Using SevenNet-l3i5 in SevenNet, we calculate the density of 11 crystals of space group I4/mmm one at a time until one comes to 5.8 g/cm³, within 0.3 g/cm³. The mean atomic mass is already known for every candidate and is listed below.

```
candidate     mean atomic mass (u)
Sr2Ti2Bi2OF2                    83
Sr3Ru2O7                        48
Eu3In2O5F2                      67
Sr2ZnN2                         54
Cu2Pt                          107
Zr3TiO8                         37
Zr3C2N                          52
TiH2                            17
CeIr2Si2                       116
TmNi2B2C                        53
Ca2HfO4                         46
```

We choose with a rule drawn from earlier results for crystals of space group I4/mmm: a higher mean atomic mass mostly means a higher density.

The search begins with Zr3C2N, which gives 6.7 g/cm³. To bring the value down, we pick Ca2HfO4, whose mean atomic mass of 46 u is lower. This yields 5.3 g/cm³. Fitting a straight line to the last two results gives a mean atomic mass of about 48 u for the target. The best match left is Sr3Ru2O7, with 48 u, and it gives 5.9 g/cm³. This result is within the tolerance of the target value, so the search stops, having needed three runs.